Finding the pressure that gives TiWCN (R3m) a chosen Fermi velocity

The aim here is a Fermi velocity of 6.253 ×10⁵ m/s for TiWCN (R3m), to within 0.010 ×10⁵ m/s, by adjusting the pressure. Each trial is a calculation with PBE in GPAW 26.7.0. It helps to keep in mind that the calculations cover just 0, 3, 6 and 12 GPa, and nothing beyond these settings.

The first run, at 0 GPa, gives 6.117 ×10⁵ m/s. The first run already used a setting at one end of the available range, and its result came out too low. That leaves only settings on one side to try, so the next run uses 3 GPa. It gives 6.188 ×10⁵ m/s. A straight line through the last two runs reaches the target at about 5.7 GPa. The nearest available setting is 6 GPa, which gives 6.252 ×10⁵ m/s. The value now falls within the accepted range around the target, so the search is complete after three runs.